Search among crystals of three elements for a given band gap

Among 13 crystals of three elements, one with a band gap of 2.5 eV, within 0.1 eV, is sought. The band gap is obtained with optB88-vdW+U in VASP, one candidate per run. The crystal structures were relaxed with PBEsol before these calculations.

The following table gives the known mean atomic mass of each candidate.

| candidate | structure | mean atomic mass (u) |
|---|---|---|
| CaZnO2 | Pmmn | 34 |
| Ta3VS10 | Pm | 65 |
| LaPt2Si2 | P4/nmm | 117 |
| ZnCd5O6 | P31m | 60 |
| MgCd5O6 | P31m | 57 |
| Gd2SbO2 | I4/mmm | 94 |
| Cd5CuO6 | P31m | 60 |
| Rb2MnF6 | Fm-3m | 38 |
| Ta3VO10 | Pm | 54 |
| GdScO3 | Pnma | 50 |
| CuCrO2 | C2/m | 37 |
| AlCuO2 | R-3m | 31 |
| NbV3O8 | Cmmm | 31 |

The candidates are crystals of three elements. For such crystals of three elements, earlier results link a higher mean atomic mass with a smaller band gap in most cases. The choice relies on this link. The first candidate is Cd5CuO6, with a band gap of 0.0 eV. The value falls short of the target, so the search moves to a lower mean atomic mass. AlCuO2, at 31 u, gives 2.5 eV. This is within the tolerance. The search ends after two runs with this crystal.